This section looks for the biaxial strain in the (0001) plane that gives TaSnS2 (P6_3/mmc) a volume per atom of 21.010 Å³, allowing a tolerance of 0.050 Å³. The calculations were carried out with PBEsol in GPAW 26.7.0. Because the available runs cover just -1, 0, +1 and +2 %, the question can only be answered to the resolution of these settings.

The search began with a run at 0 %, giving 20.365 Å³. It is known that stretching a crystal usually gives it more volume. As the result up to this point was too low, this pointed towards +2 %, which gave 21.031 Å³.

Since this is within the tolerance, the search stopped at this point, having taken two runs. Interpolation between the runs places exactly 21.010 Å³ at about +1.94 %.